The question is which of 12 crystals of space group R-3m has a transverse speed of sound of 2.71 km/s, within 0.09 km/s. I calculate the transverse speed of sound for one candidate at a time with PET-OMat-S in UPET 0.3.1.

Before starting, I collect the known mean nearest-neighbour distance of each candidate from earlier calculations in a table.

| candidate | mean nearest-neighbour distance (Å) |
|---|---|
| PdPtSi4 | 2.51 |
| ZrFe6Ge4 | 2.50 |
| Al4CoNi | 2.44 |
| K2PbBi3 | 3.56 |
| Ta2W4Mo | 2.74 |
| HfNbGe2 | 2.66 |
| GeSn4Te5 | 3.15 |
| SiC4 | 1.61 |
| HgSnSe2 | 2.96 |
| Pb5TeS4 | 3.04 |
| FeNiSi4 | 2.32 |
| Nb2AgRu3 | 2.70 |

Guide for the search: among crystals of space group R-3m, earlier results show that a larger mean nearest-neighbour distance mostly comes with a lower transverse speed of sound.

My first calculation is for PdPtSi4. It gives 2.02 km/s.

Since the result falls short of the target, I choose FeNiSi4, with a smaller mean nearest-neighbour distance of 2.32 Å. It yields 3.01 km/s.

A straight line through the last two results puts the target at a mean nearest-neighbour distance of about 2.38 Å. Among the remaining candidates, Al4CoNi comes nearest (2.44 Å). It gives 3.20 km/s.

The result for Al4CoNi went against the expected direction, so the mean nearest-neighbour distance is not all that matters. I carry on with the search. Since the result exceeds the target, I choose ZrFe6Ge4, with a larger mean nearest-neighbour distance of 2.50 Å. It yields 2.75 km/s.

With this crystal the target is met, and I end the search after four runs.